### Identifying a candidate with the required density among crystals that contain platinum

Among 14 crystals that contain platinum, one is sought whose density equals 6.943 g/cm³ to within 0.500 g/cm³. Calculations with SevenNet-l3i5 in SevenNet 0.13.0 are made for a single candidate at a time.

The table below lists the known mean atomic mass of each candidate.

```
candidate     structure  mean atomic mass (u)
NiPt          CsCl type                   127
MnFeCoPt           Pmmm                    91
In2Pt10TeC         Pmmm                   166
CuPtGe2            Pnnm                   101
Ni5Pd2Pt         P4/mmm                    88
Ti2Al9NiPt3          R3                    66
Al10CuPt4        I4/mmm                    74
Co9PdPt2         P4/mmm                    86
Co3Cu3Pt2          P4mm                    95
PdPt4              R-3m                   177
LuZrAu3Pt            Cm                   175
CoNi3Pt2Si6        P4mm                    66
Au3Pt        Cu3Au type                   196
CoPtGe2          Pmc2_1                   100
```

Previous results show a tendency, within crystals that contain platinum, for a higher mean atomic mass to go with a higher density. This informs the order in which candidates are examined.

First to be calculated is Ni5Pd2Pt, with a density of 11.344 g/cm³. With the value above the target, a candidate with a lower mean atomic mass is needed, and Ti2Al9NiPt3 (66 u) gives 6.594 g/cm³. That matches the target of 6.943 g/cm³ to within tolerance, so this crystal is the one sought, found after two runs.